The aim is the biaxial strain in the (001) plane at which the density of Ba2ZrTiO6 (Pmm2) comes to 5.949 g/cm³, within 0.006 g/cm³. The runs use MACE-MPA-0 in MACE. Calculations are available only at -2.25, -1.5, -0.75 and 0 %.

Starting at 0 %, the value is 5.836 g/cm³.
So far the result is too low. Because stretching a crystal usually lowers its density, the search moves to -0.75 %. The result there is 5.885 g/cm³.
A straight line through the two latest results meets the target near -1.73 %, so the next run uses -1.5 % and gives 5.927 g/cm³.
The last step went the right way but not far enough. The next run, further on at -2.25 %, gives 5.952 g/cm³.
The result lies close enough to 5.949 g/cm³, within the tolerance, and the search is complete.
An interpolation between runs puts the setting for exactly 5.949 g/cm³ near -2.160 %.

The table gives every run from this text, in order of execution.

| strain (%) | density (g/cm³) |
|---|---|
| 0 | 5.836 |
| -0.75 | 5.885 |
| -1.5 | 5.927 |
| -2.25 | 5.952 |